**Selecting one of the crystals of space group P-6m2 by its volume per atom**

Calculations with PBE+D3(BJ) in VASP 6.6.1 are run on 12 crystals of space group P-6m2, one after the other, until one has a volume per atom of 15.333 Å³ within 0.300 Å³. Known values of the mean atomic mass for all candidates:

```
candidate    mean atomic mass (u)
NbSbAs2Cl2                  72.57
TaBi2SbF2                  126.44
Al4B4As3PN4                 28.93
TaSbAs2Cl2                  87.24
TaSnS4                      71.32
AlB5Sb6                     67.63
VSbAs2Cl2                   65.57
HfVS4                       59.61
TaMoN2Cl2                   62.64
NbPF                        47.63
Cu2PI                       71.24
TaSbI                      143.20
```

Earlier data on crystals of space group P-6m2 show a trend. A higher mean atomic mass mostly comes with a larger volume per atom.

The search begins with TaSbAs2Cl2. The calculated volume per atom is 20.842 Å³. This is too high. A crystal with a lower mean atomic mass is next: Al4B4As3PN4, with 28.93 u. It gives 14.695 Å³. Drawing a straight line through the last two results gives a mean atomic mass near 34.98 u. Next is NbPF, with 47.63 u. It gives 15.403 Å³. This crystal is the one that was looked for.